Question: at which pressure does the density of CdPtC2 (P4/nmm) reach 10.7 g/cm³, within 0.1 g/cm³? The answer is obtained from PBE calculations in VASP. Calculations are available only at 0, 5, 10 and 15 GPa.

At 0 GPa, the calculation yields 9.9 g/cm³.
The result is too low. The next setting, 10 GPa, was taken on the side indicated by the fact that pressure raises the density. It gave 10.7 g/cm³.
The deviation from the target 10.7 g/cm³ is within the tolerance, so the search stops here.